This search looks for the biaxial strain in the (0001) plane at which the band gap of Ga2SeS (P-6m2) comes to 2.000 eV, to within 0.010 eV. HSE06@PBE calculations, run in GPAW 26.7.0. All structures were relaxed with PBE+D3(BJ) before these calculations. Runs are possible only at -1.5, -1, -0.5 and 0 %.

The starting run, at -1.5 %, yields 2.052 eV.

Starting at an end of the range gave a value that was too high. That leaves settings on one side only. The next run uses -1 % and gives 2.004 eV.

That meets the target of 2.000 eV within tolerance. Search closed after two runs.